**Which number of layers brings the electron affinity of HfSe2 (CdI2 type) to a set value?**

Which number of layers gives HfSe2 (CdI2 type) an electron affinity of 5.368 eV, to within 0.007 eV? Runs with LDA in VASP settle the question. You can run the calculation only at 1, 2, 3 and 4 layers.

A first calculation at 1 layer gives 5.247 eV. The first value is too low, and the setting behind it already lies at the edge of the range. The remaining candidates all lie on one side, and 2 layers comes next. It yields 5.327 eV.

Still short of the target, you push on to 4 layers. The result is 5.392 eV. Since the results at 2 layers and 4 layers bracket the target, you try 3 layers, which lies between them, and get 5.368 eV. This lies within the tolerance, so the search stops.

All runs from the steps above appear in the next table, in the order in which they were made.

\begin{tabular}{lr}
\hline
layers & electron affinity (eV) \\
\hline
1 & 5.247 \\
2 & 5.327 \\
4 & 5.392 \\
3 & 5.368 \\
\hline
\end{tabular}